Finding the biaxial strain in the (111) plane that gives ZnS (zinc blende) a chosen strain normal to the plane

Using PBEsol in GPAW, we look for the biaxial strain in the (111) plane that brings the strain normal to the plane of ZnS (zinc blende) to -0.38 %, within 0.07 %. Any answer must be taken from the settings that can actually be run, which are -1, -0.5, +0.5 and +1 %.

Starting at +1 %, the result is -0.65 %. So far the result is too low, and we know that a crystal that is stretched in a plane usually gets thinner across it. That points to +0.5 % as the next setting. It gives -0.33 %. The result lies within the tolerance, which ends the search after two runs.